## How the strain along [0001] under uniaxial stress controls the volume per atom of AlN (wurtzite)

The task is to find the strain along [0001] under uniaxial stress at which AlN (wurtzite) has a volume per atom of 10.584 Å³, to within 0.009 Å³, using calculations with PBEsol in VASP. Keep in mind that runs are available only at -1, 0, +1 and +2 %, so the answer has to be one of these values.

Our first run is at 0 %, and it comes out at 10.461 Å³.

Our current result is too low, and we know that stretching a crystal usually gives it more volume. This tells us which side of the range to search, and the next run, with +2 %, gives 10.588 Å³.

This meets the target of 10.584 Å³ within the tolerance, and the search is complete.

For an exact value of 10.584 Å³, interpolation between the runs gives a setting of about +1.94 %.